Searching crystals that contain tin for a wanted band gap

Among 11 crystals that contain tin, we looked for one with a band gap of 0.418 eV, within 0.070 eV. The band gap was calculated with optB88-vdW in CP2K, candidate by candidate. We did not relax the structures here. That had been done earlier with PBE.

Each candidate came with a known mean atomic mass, shown below.

| candidate | mean atomic mass (u) |
|---|---|
| CdAuSn2 (P-6m2) | 136.7 |
| Si2SnO6 (C222) | 30.1 |
| ZrTiSn2O6 (Pmm2) | 47.3 |
| Si7Sn (I-42m) | 39.4 |
| Ni2AgSn (Heusler) | 86.0 |
| Ge2SnTeSe2 (P3m1) | 91.6 |
| HfTi2SnS8 (C222) | 54.1 |
| LuAlSnC2 (P-4m2) | 68.9 |
| TiSnS4 (I-4m2) | 49.1 |
| IrSn (NiAs type) | 155.5 |
| HfTaSnC (Pmm2) | 122.5 |

Earlier results for crystals that contain tin showed a pattern. Those with a higher mean atomic mass mostly had a smaller band gap. This guided the choice.

A first calculation on Ni2AgSn gave a band gap of 0.000 eV. The value fell short, so we moved to a lower mean atomic mass. HfTi2SnS8, at 54.1 u, gave 0.269 eV. A straight line through the last two results put the target at a mean atomic mass of about 36.4 u. Of the crystals left, Si7Sn came nearest, with 39.4 u. It gave 0.716 eV. Fitting a straight line to the last two results gave a mean atomic mass of about 49.2 u. The next run was on TiSnS4, with 49.1 u. The value was 0.452 eV. This crystal met the target of 0.418 eV. The search ended.